### Identifying a crystal with a target electron affinity among sheets that contain tungsten

The task was to identify which of 11 sheets that contain tungsten has an electron affinity of 4.12 eV within 0.09 eV. The electron affinity was computed successively for individual candidates with rev-vdW-DF2 in Quantum ESPRESSO 7.5. Values of the mean nearest-neighbour distance from earlier calculations are collected for all candidates in the following table.

| candidate | form | mean nearest-neighbour distance (Å) |
|---|---|---|
| WMoTe4 | 2 layers | 2.7382 |
| WTe2 | single layer | 2.7347 |
| WMoS4 | single layer | 2.4111 |
| WSe2 | parallel, Se over W | 2.5429 |
| WMoSe4 | single layer | 2.5377 |
| WS2 | parallel, S over S | 2.4163 |
| WO2F2 | 3 layers | 1.8176 |
| W2SeS3 | 2 layers | 2.4350 |
| WS3 | 2 layers | 2.2241 |
| WCl2O2 | 2 layers | 1.9871 |
| WTeSe | 4 layers | 2.6177 |

Earlier results establish a tendency within sheets that contain tungsten: those with a larger mean nearest-neighbour distance mostly have a smaller electron affinity. The candidates were chosen with this in mind.

1. We began with WTeSe, for which the electron affinity is 3.68 eV.
2. The value lies below the target. The next candidate, W2SeS3, has a smaller mean nearest-neighbour distance of 2.4350 Å and gives 3.87 eV.
3. A straight line through the two most recent results meets the target at a mean nearest-neighbour distance near 2.1946 Å. The nearest remaining candidate, WS3 with 2.2241 Å, gives 4.94 eV.
4. Linear estimation from the two most recent results points to a mean nearest-neighbour distance of about 2.3857 Å. Among the remaining crystals, WMoS4, with 2.4111 Å, is closest and gave 4.27 eV.
5. Fitting a straight line to the last two points, the target corresponds to a mean nearest-neighbour distance near 2.4530 Å. WS2, at 2.4163 Å, is the nearest candidate left and yields 4.10 eV.

With the tolerance met, this crystal is identified as the one sought.